### Which biaxial strain in its plane brings BiSb3Se6 (single layer) to the wanted film height

You wanted to know at which biaxial strain in its plane BiSb3Se6 (single layer) has a film height of 6.876 Å, to within 0.010 Å. I ran PBEsol in VASP 6.6.1 at several settings to find out. Runs are possible at 0, +0.75, +1.5 and +2.25 % and at no setting in between.

The run at 0 % came first, with 6.900 Å. After the first result came back too high at an end of the range, the search could only go one way. +1.5 % was next in line and returned 6.793 Å. With the target between the values at 0 % and +1.5 %, the next setting was +0.75 %, which gave 6.846 Å. Neither of the adjacent settings 0 % and +0.75 % gets within the tolerance, although 6.876 Å lies between what they give. The best of them is 0 %, with 6.900 Å. By linear interpolation the target would be reached at about +0.33 %, which is not one of the available settings.